### GeO2 (rutile): adjusting thickness of a film with (100) faces to reach a set minimum direct gap

This search aimed to find the thickness of a film with (100) faces that brings the minimum direct gap of GeO2 (rutile) to 4.16 eV, within 0.03 eV. All runs used HSE06@PBE in GPAW. All calculations started from structures that had been relaxed with PBEsol. Runs were only possible at 4.4, 6.6, 8.9 and 11.1 Å.

A first run was made at 4.4 Å and gave 4.44 eV. After the first run at the end of the range gave too high a value, the only settings left were on one side of it. We ran 8.9 Å next. The result was 3.94 eV. The results at 4.4 Å and 8.9 Å bracketed the target. A run at 6.6 Å, in between, gave 4.15 eV. The value was within the tolerance, so we stopped after three runs.